We seek the biaxial strain in the (0001) plane at which the density of NbW2MoSe8 (P3m1) equals 8.66 g/cm³ to within 0.02 g/cm³. The calculations use PBE+D3(BJ) as implemented in VASP. Runs are limited to -3.6, -2.4, -1.2 and 0 %, and no intermediate settings are available.

We begin at 0 %, which gives 8.17 g/cm³. So far the value is too low. It is known that stretching a crystal usually lowers its density. The search therefore moves to -1.2 %, which gives 8.33 g/cm³. A straight line through the last two runs reaches the target at about -3.7 %. The nearest available setting is -3.6 %, which gives 8.66 g/cm³. The deviation from the target is now within the tolerance. In all, three runs were made.